At which biaxial strain in the (0001) plane does the mean nearest-neighbour distance of WTeS (R3m) come to 2.5243 Å, within 0.0005 Å? The question is addressed by calculations with PBE+D3(BJ), carried out in GPAW 26.7.0. Runs can be carried out at -0.5, 0, +0.5 and +1 %, and at no other settings.

Starting at 0 %, the calculation returns 2.5209 Å. As the result is too low and stretching a crystal usually moves its atoms apart, the search moves to +0.5 %. That run gives 2.5240 Å. With this value inside the tolerance, no further runs are needed.